Which pressure gives BaMoO3 (cubic perovskite) the lattice parameter a I want

The question here is which pressure gives BaMoO3 (cubic perovskite) a lattice parameter a of 4.071 Å, within 0.002 Å. I calculated it with PBE in SIESTA 5.4.2. I have 0, 2, 4 and 6 GPa to choose from when setting up runs, and nothing in between.

First run: 4 GPa, result 4.042 Å.

The result so far is too low. Since pressure usually shortens the lattice parameters, I moved to 2 GPa, which gives 4.056 Å.

The linear estimate from the last two points is about -0.1 GPa. I ran the closest available setting, 0 GPa, and got 4.071 Å.

This meets the target of 4.071 Å within the tolerance, and I stopped after three runs.